Goal: a volume per atom of 15.447 Å³ for WO3 (P6/mmm), within 0.010 Å³, set by strain along [11-20] under uniaxial stress. All runs are PBE calculations in VASP 6.6.1. Permitted settings for the runs are -1, -0.5, 0, +0.5 and +1 %. Intermediate values are not available.

Run 1 is at 0 %: 15.396 Å³. The value is too low. Since stretching a crystal usually gives it more volume, the next run uses +1 %, which gives 15.508 Å³.

From a straight line through the last two points, the target lies near +0.46 %. At +0.5 %, the nearest setting, the result is 15.452 Å³. With this result inside the tolerance, the search ends. It took three runs.